# Search over pressure for a prescribed mean nearest-neighbour distance of Al (fcc)

The pressure is varied until the mean nearest-neighbour distance of Al (fcc) equals 2.836 Å to within 0.007 Å. Each run is a calculation with PBE in VASP 6.6.1. Runs can be carried out at 0, 3, 6, 9 and 12 GPa only.

Starting at 0 GPa, the value obtained is 2.856 Å. With the value too high, the relation that pressure usually brings the atoms closer together determines the side on which to continue. The run at 3 GPa returns 2.822 Å. The target of 2.836 Å lies between the results for 0 GPa and 3 GPa, which are neighbouring settings, but neither result is within the tolerance. The closer of the two is 3 GPa, with 2.822 Å. Linear interpolation between the two results places the target at about 1.8 GPa.